We search among 13 crystals that contain lanthanum for a crystal with an elastic constant C11 of 269.1 GPa, within 9.0 GPa. We calculate the elastic constant C11 for one candidate at a time with PET-OMat-S in UPET 0.3.1.

The table below gives the mean nearest-neighbour distance of every candidate from earlier calculations.

| candidate | structure | mean nearest-neighbour distance (Å) |
|---|---|---|
| La2VCuO6 | P4/mmm | 2.0769 |
| LaAl2FeO6 | Fm-3m | 2.0301 |
| LaMg2Pt9 | R-3m | 2.7523 |
| LaGdPd4 | F-43m | 2.9129 |
| LaTi2SbO6 | R3 | 2.0711 |
| LaH2 | fluorite | 2.4476 |
| LaFe2BiO6 | R3 | 2.0830 |
| La3AlB | Pm-3m | 2.8618 |
| La2TiNiO6 | P4/mmm | 2.0846 |
| La2Co2I | P-6m2 | 2.8395 |
| LaGa5Ir | P4/mmm | 2.7475 |
| NaLaPI | P4/mmm | 3.0291 |
| BaLa3As3S | P-6m2 | 2.9789 |

The choice of candidates follows a trend seen in earlier results for crystals that contain lanthanum. In these, a larger mean nearest-neighbour distance usually comes with a lower elastic constant C11. For LaTi2SbO6, the first candidate, the calculation gives 191.4 GPa. To bring the value up, we move to LaAl2FeO6, which has a smaller mean nearest-neighbour distance (2.0301 Å). Its result is 272.8 GPa. The crystal thus meets the target of 269.1 GPa, and no further candidate is needed.